Solution: choosing the biaxial strain in the (001) plane that gives TaNbP2 (Imm2) its wanted in-plane stress

The task is to find the biaxial strain in the (001) plane at which TaNbP2 (Imm2) has an in-plane stress of 3.88 GPa, within 0.70 GPa. The runs use PBE in GPAW. At settings other than -2, -1, +1 and +2 %, no runs are possible.

The first run, at +2 %, gives 7.05 GPa.

Next step: +1 %, chosen because the value is too high and more stretching needs more tensile stress. This run gives 3.74 GPa.

This is within the tolerance, so the search ends here.

Exactly 3.88 GPa would lie near +1.04 %, interpolated between the runs.